We want to know at which strain along [111] under uniaxial stress the density of Fe (bcc) reaches 8.95 g/cm³, within 0.01 g/cm³. We answer this with LDA calculations in GPAW. Runs are available at -2.4, -1.6, -0.8 and 0 % and at no other settings.

We begin at 0 % and obtain 8.85 g/cm³. The value obtained so far is too low. Since stretching a crystal usually lowers its density, the next run uses -0.8 %, which gives 8.89 g/cm³. The result moved the right way but is still short of the target, so we go on to -1.6 %, which gives 8.92 g/cm³. From the last two results, a linear estimate places the target at roughly -2.40 %. The run at -2.4 %, the nearest available setting, yields 8.96 g/cm³. The result is close enough to the target of 8.95 g/cm³, and no further runs are needed.